At which thickness of a film with (110) faces does the electron affinity of BeTe (zinc blende) come to 3.51 eV, within 0.04 eV? We answer this with revPBE calculations in SIESTA 5.4.2. Runs are available at 5.9, 9.9, 13.9 and 17.8 Å and at no other setting.

Our first run uses 13.9 Å and returns 3.63 eV.

This is too high, and one run does not show which way to go, so we try 5.9 Å next. It gives 4.34 eV.

Since the result moves away from the target, we turn to the other side and run at 17.8 Å, which gives 3.52 eV.

The value is close enough to the target, so the search concludes after three runs.